### Crystals that contain manganese: search for a prescribed minimum direct gap

The aim is to identify which of 10 crystals that contain manganese has a minimum direct gap of 0.309 eV, within 0.040 eV. The minimum direct gap is calculated for one candidate at a time, using PBEsol in VASP.

The formation energy of each candidate is known from earlier calculations and is listed below.

| candidate | formation energy (eV/atom) |
|---|---|
| MnCrCdO4 (C2/c) | −1.654 |
| MnCdO3 (I4/mcm) | −1.432 |
| Na4Mn4As3P (P4mm) | −0.387 |
| TiMnO3 (R-3) | −2.473 |
| Mn2SO (P-4m2) | −1.007 |
| TiMn2SnO6 (R3) | −2.006 |
| RbKMn2F6 (Fm-3m) | −2.549 |
| MnGeO3 (R-3) | −1.634 |
| MgMn2O4 (Fddd) | −2.035 |
| CaMnO3 (I4/mcm) | −2.404 |

In earlier results for crystals that contain manganese, those with a higher formation energy have mostly shown a smaller minimum direct gap. The search makes use of this relation when selecting candidates.

For TiMn2SnO6, the first crystal considered, the calculation gives 0.736 eV. Being above the target, this result points to a crystal with a higher formation energy. MnGeO3, whose formation energy is −1.634 eV/atom, gives 1.148 eV. The outcome for MnGeO3 runs against the rule of thumb, as it moves away from the target. The formation energy is therefore not a complete guide, and further candidates are considered. Since the result exceeds the target, the next candidate should have a higher formation energy. Mn2SO, at −1.007 eV/atom, is selected and yields 0.767 eV. As the result is too high, a candidate with a higher formation energy is taken next. For Na4Mn4As3P (−0.387 eV/atom), the calculation gives 0.293 eV. This is the crystal that was sought, and the search concludes here.